### Search among crystals that contain gallium for a target minimum direct gap

Target: a minimum direct gap of 0.978 eV (within 0.100 eV) among 13 crystals that contain gallium. Candidates are calculated one at a time with optB88-vdW using SIESTA 5.4.2. Known values of mean atomic mass for all candidates:

```
candidate           mean atomic mass (u)
ZnGaS2Cl (P2/m)                     46.9
Ga3InAsP3 (Cm)                      61.5
TiGa2O5 (C2/c)                      33.4
GaInP2 (P-4m2)                      61.6
AlGa2AsP2 (P3m1)                    50.5
AlGaIn4N6 (P3m1)                    53.3
GaF3 (R-3c)                         31.7
LuAlGa2Se6 (R3)                     81.5
Al2GaInP4 (Pm)                      45.3
AlGaIn2O6 (Cm)                      42.2
AlGa2P3 (P6_3mc)                    43.2
GaAlN2 (P3m1)                       31.2
Zn2GaCuTe4 (I-42m)                  96.8
```

Among crystals that contain gallium, a higher mean atomic mass has mostly gone with a smaller minimum direct gap in earlier results. The choice of the next candidate relies on this, within crystals that contain gallium only. GaInP2 comes first and gives 0.636 eV. This is too low, so a crystal with a lower mean atomic mass is next: AlGaIn4N6, with 53.3 u. It gives 0.154 eV. With AlGaIn4N6, the result moved the wrong way despite its mean atomic mass. Other factors play a part, and the search goes on. The next candidate, AlGa2P3, has a lower mean atomic mass of 43.2 u and gives 1.495 eV. The last two results, joined by a straight line, point to a mean atomic mass of about 47.1 u. Of the remaining crystals, ZnGaS2Cl (46.9 u) is nearest, with 0.949 eV. This crystal is the one sought, and the search ends after four runs.